## Finding the biaxial strain in the (001) plane that gives AlGaO3 (Cm) a target minimum direct gap

For AlGaO3 (Cm), I searched for the biaxial strain in the (001) plane that brings the minimum direct gap to 3.49 eV ± 0.03 eV. All runs used PBEsol in VASP. My runs are restricted to a fixed set of settings, namely -2, -1, 0, +1 and +2 %.

I started at 0 % and obtained 3.30 eV. The value is below the target. To find the direction, I tried −1 %, which gave 3.42 eV.

A straight line through the last two runs reaches the target at about −1.6 %. The nearest available setting is −2 %, which gave 3.51 eV. The result lies within the tolerance of the target, so no further runs are needed.